For TiSnS4 (Imma), the transverse strain depends on the strain along [001] under uniaxial stress. Using PET-MAD-S 1.6 in UPET 0.3.1, we search for the strain along [001] under uniaxial stress that gives -0.15 %, within 0.03 %. Consider only -1, -0.5, +0.5 and +1 %, since runs at any other setting are not possible here.

At -0.5 %, the calculation yields 0.17 %. The current result is too high. It is known that a crystal that is stretched in one direction usually shrinks across it. The search therefore moves to +1 %, which gives -0.29 %. From the last two runs, a linear estimate gives +0.54 %. The run at the nearest setting, +0.5 %, yields -0.14 %. The value is accepted. In total, three runs were made.

The complete sequence of runs is summarized below.

| strain (%) | transverse strain (%) |
|---|---|
| -0.5 | 0.17 |
| 1 | -0.29 |
| 0.5 | -0.14 |